For TaNbP2 (Pmm2), the share of P replaced by C is sought at which the volume per atom comes to 12.470 Å³, within 0.200 Å³. Each run is a calculation with PBEsol in SIESTA 5.4.2. The set of settings at which calculations were possible is limited to 0, 12.5, 62.5, 87.5 and 100 %.

The starting point is 87.5 %, for which the calculation returns 11.917 Å³. The value lies below the target. To establish the direction in which to proceed, a second run is made at 12.5 %, with the result 15.070 Å³. The last two results, joined by a straight line, indicate a setting of about 74 %. The next run uses the closest available value, 62.5 %, and gives 13.058 Å³. No setting satisfies the requirement. The target, 12.470 Å³, falls between the results obtained with the neighbouring settings 62.5 % and 87.5 %, and neither is within the tolerance. Setting 87.5 % comes nearest, with 11.917 Å³. Interpolating linearly between the two gives approximately 75 %.